We search 12 crystals of space group I-4m2 that contain sulfur for a band gap of 1.41 eV within 0.09 eV, computing one candidate at a time with PBE in the unnamed plane-wave code. You start from the known mean atomic masses of the candidates, listed below.

| candidate | mean atomic mass (u) |
|---|---|
| Be3Se2S | 36 |
| ZnCd2S3 | 64 |
| Zn3S2O | 46 |
| Cd2HgS3 | 87 |
| CdS | 72 |
| Mg2ZnS3 | 35 |
| Zr3S2 | 68 |
| MnS | 43 |
| Cd5Se2S3 | 82 |
| Zn3SeS2 | 57 |
| Zn3Cd2S5 | 58 |
| Zn5Se3S2 | 63 |

We pick candidates with a simple rule that holds for crystals of space group I-4m2 that contain sulfur: a higher mean atomic mass usually comes with a smaller band gap.

Be3Se2S comes first, with a band gap of 2.72 eV. The value is too high. Next is Zn5Se3S2, whose mean atomic mass of 63 u is higher, and the result is 1.40 eV. The value is close enough to 1.41 eV, so this crystal is the answer.